Finding a crystal with a chosen maximum zone-centre phonon frequency without LO shift among crystals that contain rhodium

Which of 13 crystals that contain rhodium has a maximum zone-centre phonon frequency without LO shift of 239.25 cm⁻¹, to within 20.00 cm⁻¹? We calculate the maximum zone-centre phonon frequency without LO shift for one candidate at a time, using PBE in VASP. We begin with the mean atomic mass, already known for each candidate and collected in the table.

```
candidate,structure,mean atomic mass (u)
Al3Rh,Cu3Au type,46.0
Al3Ni2Rh,P4/mmm,50.2
AgRh3,P4/mmm,104.2
RhSn,NiAs type,110.8
CuRh,Pmma,83.2
CdRh2Pb3,Fmm2,156.6
MgRh,CsCl type,63.6
RhSe2,Pa-3,87.0
PtRhO4,Cmmm,60.3
CuRh2Sn,Heusler,97.0
RhW,P4/mmm,143.4
TiRh,CsCl type,75.4
ZnRh2O4,spinel,47.9
```

For crystals that contain rhodium, earlier results indicate that mean atomic mass and maximum zone-centre phonon frequency without LO shift mostly run against each other. A higher mean atomic mass tends to mean a smaller value of maximum zone-centre phonon frequency without LO shift, and we let this steer the search.

1. The search opens with RhSn, whose maximum zone-centre phonon frequency without LO shift is 196.04 cm⁻¹.
2. We are below the target and therefore move to a lower mean atomic mass. For AgRh3, at 104.2 u, we find 235.84 cm⁻¹.

With this result the search ends, since the crystal matches the target of 239.25 cm⁻¹.